**Searching crystals that contain germanium for a chosen band gap**

Among 11 crystals that contain germanium, we search for one whose band gap equals 5.93 eV to within 0.20 eV. Each candidate is calculated in turn with G0W0@PBE in VASP. All calculations start from crystal structures that were first relaxed with PBEsol.

Each candidate's mean atomic mass, known beforehand, appears in the table below.

| candidate | structure | mean atomic mass (u) |
|---|---|---|
| HfGeSn2As4 | Cm | 98.53 |
| SiGe2SnO8 | Pm | 35.00 |
| GeSnTe2 | Cm | 111.63 |
| NaSrLiGeS4 | I-4 | 39.80 |
| GeO2 | P4_12_12 | 34.88 |
| BaMgGe | half-Heusler | 78.09 |
| SrGaGeH | P3m1 | 57.75 |
| Ge3SnO8 | P2 | 38.72 |
| HfGeO4 | I4_1/a | 52.52 |
| GeSe2 | I-42d | 76.86 |
| Zn2GeSnO6 | R3 | 41.81 |

Earlier results for crystals that contain germanium show that those with a higher mean atomic mass mostly have a smaller band gap. This trend guides the choice among the candidates.

Starting with NaSrLiGeS4, we obtain a band gap of 4.05 eV. That falls short of the target, which points to a lower mean atomic mass. The next candidate is GeO2 (34.88 u), and it yields 6.03 eV. At 6.03 eV, GeO2 satisfies the target, so the search stops here.